Search over pressure for the mean nearest-neighbour distance of RuC3Br2O3 (C2/m)

The aim was a mean nearest-neighbour distance of 1.5548 Å for RuC3Br2O3 (C2/m), with a tolerance of 0.0010 Å, reached by varying the pressure. All runs were done in the unnamed code at the rVV10 level. Runs were available for 0, 2, 4 and 8 GPa, and only for these.

The search began at 8 GPa, which gave 1.5403 Å. It is known that pressure usually brings the atoms closer together. With the value too low, 4 GPa was chosen next and gave 1.5483 Å.

A straight line through the last two runs reached the target at about 0.8 GPa. The nearest available setting was 0 GPa, which gave 1.5580 Å. A linear estimate from the last two runs put the target at about 1.3 GPa. The run was made at 2 GPa, the closest setting available, and gave 1.5529 Å. Neither 0 GPa nor 2 GPa gave a result within the tolerance, although the target of 1.5548 Å lay between their results and no available setting lay between them. The closest result was 1.5529 Å, for 2 GPa. A straight line between the two results reached the target at about 1.3 GPa.